**Searching films with (10-10) faces for a target density of states near the Fermi level**

This part records a search among 12 films with (10-10) faces for a density of states near the Fermi level of 0.30 states/eV per atom, within 0.02 states/eV per atom. Each candidate was calculated on its own with r2SCAN in the unnamed code. Here are the candidates with their mean nearest-neighbour distance, as found in earlier calculations:

```
candidate          crystal structure    film  mean nearest-neighbour distance (Å)
HfGaNi(10-10)                  P-62m  17.6 Å                               2.5382
Ti3In3Ir2(10-10)               P-62m  19.0 Å                               2.6902
MnInCu4(10-10)                P6_3mc   8.4 Å                               2.5276
Fe2Co3Ge(10-10)                P-3m1  10.3 Å                               2.4057
LiC6(10-10)                   P6/mmm  14.9 Å                               1.5206
WC(10-10)                   wurtzite  10.8 Å                               1.9936
CuSn(10-10)                NiAs type  14.3 Å                               2.5714
ScOs2(10-10)                P6_3/mmc   4.5 Å                               2.5950
Nb2N3(10-10)                   P-3m1   7.8 Å                               1.8032
Li2Ga4PtRh(10-10)               R-3m   3.8 Å                               2.5223
BaMo3Se3(10-10)               P6_3/m   7.7 Å                               2.7218
CaLi2(10-10)                P6_3/mmc   5.3 Å                               3.1718
```

For films with (10-10) faces, the earlier data suggest a pattern: the mean nearest-neighbour distance and the density of states near the Fermi level mostly rise together. So when I needed a higher density of states near the Fermi level, I looked at candidates with a larger mean nearest-neighbour distance. The first candidate was ScOs2(10-10). Its density of states near the Fermi level came out as 1.30 states/eV per atom. That is too high, so I moved to a crystal with a smaller mean nearest-neighbour distance: LiC6(10-10), at 1.5206 Å. It gave 0.24 states/eV per atom. The value lies below the target, so I went on to Nb2N3(10-10), whose mean nearest-neighbour distance is larger (1.8032 Å). It gave 0.22 states/eV per atom. With Nb2N3(10-10) the value moved away from the target, which the rule of thumb did not predict. The mean nearest-neighbour distance is not the whole story, and I continued. Since the result was too low, the next candidate needed a larger mean nearest-neighbour distance. I chose WC(10-10), with 1.9936 Å, and got 0.31 states/eV per atom. Since this result is within the tolerance, I stopped here. This is the crystal the search was for.